## A search of crystals that contain tantalum for a specified density

The task was to identify which of 14 crystals that contain tantalum has a density of 10.067 g/cm³ within 0.500 g/cm³. The density was computed successively for individual candidates with MACE-MPA-0 in MACE 0.3.16. For all candidates, the mean atomic mass is known in advance, as listed below.

```
candidate	mean atomic mass (u)
TaW (Cmmm)	182.4
Ta8C3N5 (Pmmm)	97.1
TaNi2 (I4/mmm)	99.4
TaW (Amm2)	182.4
Ca2TaSbO6 (I4/m)	47.9
ZrHfTaN3 (P-3m1)	82.1
TaWSi4 (C2/m)	79.5
TaNbCu2O6 (R-3)	49.7
TaNbO5 (I4mm)	50.6
TaNb4P5 (C2/m)	70.7
ZrTaCu (I4mm)	111.9
Ta5CoMo4 (P4/mmm)	134.7
TiTa3 (Fm-3m)	147.7
TaAlCuAg (F-43m)	94.8
```

Earlier results establish a tendency within crystals that contain tantalum: those with a higher mean atomic mass mostly have a higher density. The candidates were chosen with this in mind. The search started with TaNbO5, whose density comes out as 4.326 g/cm³. To raise the result, we selected a crystal with a higher mean atomic mass: ZrTaCu, at 111.9 u. Its calculation yields 10.536 g/cm³. With the tolerance met, this crystal is identified as the one sought.